**Locating a target effective electron mass among crystals that contain oxygen**

Calculations with WC in FLEUR are made for one candidate at a time, to find which of 10 crystals that contain oxygen has an effective electron mass of 0.369 mₑ within 0.020 mₑ. Prior to these calculations, the structures had been relaxed with PBE. Values of the band gap, obtained in earlier calculations, are given for each candidate in the following table.

```
candidate         structure  band gap (eV)
LaYAl2O6                R32            4.5
ZrO2               fluorite            3.3
BaNbSbO6               P312            2.4
AlGaCu2O4             P-3m1            1.2
La2AlBiO6               R-3            1.9
ZrGeO4                 Cmmm            1.2
CaTiO3     cubic perovskite            1.8
CdAs2O6               P-31m            1.8
K8SeO3                Pm-3m            1.4
Mg3ZnO4                Cmmm            3.1
```

It is known from earlier results for crystals that contain oxygen that the effective electron mass is mostly larger when the band gap is larger. The search is directed accordingly.

An effective electron mass of 0.871 mₑ is obtained for the first candidate, La2AlBiO6. As the value is too high, ZrGeO4 is calculated next, its band gap being smaller at 1.2 eV. The result is 0.347 mₑ. The result falls short of the target, and a candidate with a larger band gap is therefore chosen, namely K8SeO3 (1.4 eV). It yields 0.360 mₑ. The crystal sought is thus found after three runs.